The aim is to find, among 9 crystals that contain lead, one whose bulk modulus is 132 GPa within 4 GPa. Candidates are done one at a time, with MACE-MPA-0 in MACE 0.3.16. The mean nearest-neighbour distance of each candidate is known from earlier calculations. The table lists it.

```
candidate,structure,mean nearest-neighbour distance (Å)
Si2Ge3Pb2C,Fmm2,2.221
Sn2PbO4,P4_2/mbc,2.196
Li2Mg2Pb2O5,P-3m1,2.236
MnCu2PbS4,I-42m,2.323
Ti2SnPb3O9,Cm,2.023
SrZrNbPbO6,P2/m,2.191
Be3PbO4,P-62c,1.733
MgPbO3,cubic perovskite,2.260
La3Pb,Cu3Au type,3.589
```

The candidates are crystals that contain lead. In earlier results for such crystals, a larger mean nearest-neighbour distance mostly went with a lower bulk modulus. This rule guides the search.

The first candidate is Li2Mg2Pb2O5. Its bulk modulus comes out at 101 GPa.

The result is below the target, so a crystal with a smaller mean nearest-neighbour distance comes next. This is Be3PbO4, with 1.733 Å. Its result is 130 GPa.

This crystal is the one sought. No further candidates need checking.